We want to find the biaxial strain in the (001) plane at which W3MoTe6S2 (Pm) has a mean nearest-neighbour distance of 2.5820 Å, to within 0.0006 Å. The calculations are done with PBE+D3(BJ) in VASP 6.6.1. In this protocol, the allowed settings are fixed to -1, 0, +1 and +2 %. Intermediate settings cannot be run.

The starting point is 0 %, with a result of 2.5866 Å.

Known from physics: stretching a crystal usually moves its atoms apart. With the current value too high, the search moves to -1 % and obtains 2.5820 Å. That meets the target of 2.5820 Å: at -1 % the result is 2.5820 Å. The search took two runs.